Among 10 crystals of space group Pm that contain arsenic, the aim was to find one with a density of 4.66 g/cm³, within 0.08 g/cm³. Each candidate was calculated separately with PBEsol in GPAW 26.7.0. The known mean atomic mass of the candidates is listed in the next table.

| candidate | mean atomic mass (u) |
|---|---|
| SbAs3 | 86.6 |
| BaSrGa2As2 | 85.7 |
| Al2Ga3InAs6 | 69.0 |
| Ta2NbAs2P | 105.9 |
| Mg4ZnCdAs4 | 57.5 |
| Sc2TaVAl2As2 | 65.7 |
| BaSrAl2As2 | 71.5 |
| AlInSbAs | 84.6 |
| BaSrIn2As2 | 100.7 |
| In6As5P | 91.2 |

Since earlier results for crystals of space group Pm that contain arsenic mostly paired a higher mean atomic mass with a higher density, this was used to decide which candidate to try.

The first candidate was Ta2NbAs2P, with a calculated density of 10.00 g/cm³. Because the result was too high, the search turned to a lower mean atomic mass. Mg4ZnCdAs4, with a mean atomic mass of 57.5 u, gave 4.64 g/cm³. Since this was close enough to 4.66 g/cm³, this crystal was the one looked for and the search ended after two runs.